Target: a volume per atom of 19.60 Å³ for AgCl (rock salt), within 0.06 Å³. The pressure is varied in r2SCAN+D3(BJ) runs with GPAW 26.7.0. The only available settings are 0, 1, 2 and 4 GPa.

The search starts at 0 GPa, which gives 20.88 Å³.
The current result is too high. This points to 1 GPa, because pressure lowers the volume per atom, and the run at 1 GPa gives 20.53 Å³.
Drawing a straight line through the last two results puts the target near 3.7 GPa. The closest available setting is 4 GPa, which gives 19.63 Å³.
With this result inside the tolerance, the search is complete.